Sought is the pressure at which Al6AsP5 (P-4m2) has a mean nearest-neighbour distance of 2.354 Å, within 0.002 Å. Calculations with PBEsol in VASP 6.6.1 are used. Only 0, 1, 2, 3 and 4 GPa are supported as settings for new runs.

At 0 GPa, a value of 2.379 Å is obtained. It is known that pressure usually brings the atoms closer together. With the current value too high, 2 GPa was therefore chosen next, and 2.361 Å was obtained.

The linear estimate based on the last two runs is 2.8 GPa. Taking the nearest available setting, 3 GPa, yields 2.353 Å. This is within the tolerance, and the search ends.